The task: find the share of Fe replaced by Ru that gives FeSn (P6/mmm) a net spin moment per atom of 1.3 μB, within 0.1 μB. We calculate with HSE06 in the unnamed plane-wave code. We take the structures as relaxed with PBEsol. Only a fixed set of settings is available: 0, 33.3, 66.7, 83.3 and 100 %.

Run one uses 83.3 % and yields 0.5 μB. The result lies too low. A single run cannot show the trend. We test 66.7 % and get 0.6 μB.

The value moves toward the target but stops short. We push on to 0 %. This gives 1.3 μB. This is close enough. We end the search here.